# Finding the share of Se replaced by Te at which Ga2Se3 (Cc) reaches a set lattice parameter c

Calculations with r2SCAN in VASP determine at which share of Se replaced by Te the lattice parameter c of Ga2Se3 (Cc) reaches 7.26 Å, to within 0.02 Å. Calculations are available only at 0, 33.3, 66.7, 83.3 and 100 %.

Starting at 83.3 %, the value is 7.22 Å. Below the target, and with one run the way to go is unclear. The run at 33.3 % gives 6.94 Å.

The direction was wrong. At 100 %, on the other side, the value is 7.26 Å. That result meets the target of 7.26 Å within the tolerance. The search stops after three runs.